A search was made for the biaxial strain in the (0001) plane that brought the strain normal to the plane of AlGaInP3 (P3m1) to -0.568 %, within 0.100 %, using calculations with PBEsol in CP2K 2026.2. The calculations were restricted to -2, -1, +1 and +2 %, and no other settings were available.

The initial setting was -2 %, for which 1.113 % was obtained.
The current value was too high, and because a crystal that is stretched in a plane usually gets thinner across it, the search turned to the side this implied. At -1 % the result was 0.590 %.
From a linear estimate based on the last two runs, the target was expected at about +1.2 %. The next run, at +1 %, gave -0.583 %.
The value was within the tolerance, so the search concluded after three runs.

Every run mentioned above appears in the following table, arranged in the order of execution.

```
strain (%)  normal strain (%)
-2                      1.113
-1                      0.590
1                      -0.583
```